Sought: a crystal among 9 crystals of space group Fd-3m whose density of states near the Fermi level is 0.366 states/eV per atom, within 0.030 states/eV per atom. The density of states near the Fermi level is obtained with PBEsol in FLEUR, for one candidate at a time. The crystal structures had been relaxed with r2SCAN before these calculations.

Known values of the mean atomic mass for the candidates are given in the following table.

| candidate | mean atomic mass (u) |
|---|---|
| TiW | 115.9 |
| Nb | 92.9 |
| ZnCu | 64.5 |
| TaW | 182.4 |
| VW | 117.4 |
| ZnAg | 86.6 |
| LiIn | 60.9 |
| LiZn | 36.2 |
| ZnCd | 88.9 |

For crystals of space group Fd-3m, earlier results indicate that the mean atomic mass and the density of states near the Fermi level mostly rise together. Candidates were therefore chosen on this basis.

The calculation for the first candidate, ZnAg, yields 0.250 states/eV per atom.

With the result too low, Nb is taken next, as its mean atomic mass of 92.9 u is higher. It gives 1.037 states/eV per atom.

The last value lies above the target. Moving to a lower mean atomic mass, ZnCd (88.9 u) is calculated, and 0.365 states/eV per atom is obtained.

The target 0.366 states/eV per atom is thereby met, so this crystal was taken as the one looked for.